The question for ZrHf2TiO8 (P-42m) is at which biaxial strain in the (001) plane its volume per atom reaches 10.706 Å³, within 0.010 Å³. We answer it with PBEsol calculations in VASP. We can run the calculations at -1, -0.5, 0, +0.5 and +1 % and at no other settings.

We start at 0 % and get 10.593 Å³. So far the result is too low. We know that stretching a crystal usually gives it more volume, so that points to +0.5 % as the next setting. It gives 10.668 Å³. The last step went the right way but not far enough, so we go further, to +1 %. It gives 10.738 Å³. No setting hits the target. The target of 10.706 Å³ falls between the results for +0.5 % and +1 %, but neither lands within the tolerance. The closest is +1 %, at 10.738 Å³. A straight line between the two puts the target at roughly +0.77 %.